**Tuning the mean nearest-neighbour distance of V (bcc) by share of V replaced by Nb**

This section determines, by PET-OMAD-S calculations in UPET, the share of V replaced by Nb for which the mean nearest-neighbour distance of V (bcc) is 2.7811 Å, within 0.0100 Å. No settings other than 0, 25, 50, 75 and 100 % are accessible to calculation.

Starting at 50 %, the calculation gives 2.7075 Å.

The result falls short of the target, but one run does not indicate the direction of change. A second run at 25 % gives 2.6354 Å.

A straight line through the last two runs reaches the target at about 76 %. The nearest available setting, 75 %, gives 2.7749 Å.

This result lies within the tolerance, and the search ended.

In order of execution, the runs were as follows.

```
share replaced (%)  mean nearest-neighbour distance (Å)
50                                               2.7075
25                                               2.6354
75                                               2.7749
```